The task is to find, among 14 crystals of space group Pmm2, a crystal with a minimum optical phonon frequency of 73.70 cm⁻¹ to within 5.00 cm⁻¹. Each candidate is calculated in turn with LDA in VASP. The bulk modulus of each candidate is known from earlier calculations and is listed in the following table.

| candidate | bulk modulus (GPa) |
|---|---|
| MgZn2CdO4 | 140.05 |
| NiAg5Sn2 | 125.27 |
| TaNbN2 | 366.74 |
| BaSrZrTiO6 | 162.78 |
| BaZr2PbO6 | 155.93 |
| LiInTeO | 40.14 |
| AlGa3SbAs3 | 69.27 |
| ZrMoSi2 | 164.98 |
| AlGaIn2Sb4 | 51.00 |
| SiGeSn2 | 60.04 |
| Al6Sb2As3P | 69.86 |
| BaSrHfTiO6 | 173.21 |
| AlGa3SbP3 | 79.11 |
| Cd3HgTe2Se2 | 50.58 |

Since earlier results for crystals of space group Pmm2 show a higher bulk modulus mostly accompanying a higher minimum optical phonon frequency, the search among them relied on this tendency. Starting with NiAg5Sn2, the calculated minimum optical phonon frequency is 46.86 cm⁻¹. This is too low, so a crystal with a higher bulk modulus comes next: BaSrHfTiO6, whose bulk modulus is 173.21 GPa. It gives 70.94 cm⁻¹. This crystal therefore meets the target of 73.70 cm⁻¹, which completes the search after two runs.